The study searches 10 crystals that contain nitrogen for one with a minimum direct gap of 5.83 eV, within 0.20 eV. We compute the minimum direct gap for one candidate after another, using PBE+D3 in CP2K. From earlier calculations, the volume per atom of each candidate is known:

```
candidate	structure	volume per atom (Å³)
Si2N2O	Cmc2_1	12.0
Si3Ge3N8	P-6	11.5
AlN	zinc blende	10.5
Ga3AlN4	Pm	11.4
CuCSN	R3m	17.0
Si3N4	P6_3/m	10.5
MgGa2N2	R-3m	11.9
Al2GaP2N	I-4m2	16.4
Ga3InN4	Amm2	12.8
Al2InP2N	I-4m2	17.8
```

The choice follows a trend in earlier results for crystals that contain nitrogen: a larger volume per atom usually comes with a smaller minimum direct gap.

1. We begin with CuCSN, which gives 2.48 eV.
2. Too low. The next candidate, Si2N2O, has a smaller volume per atom (12.0 Å³) and yields 5.76 eV.

That matches the target of 5.83 eV, and the search stops after two runs.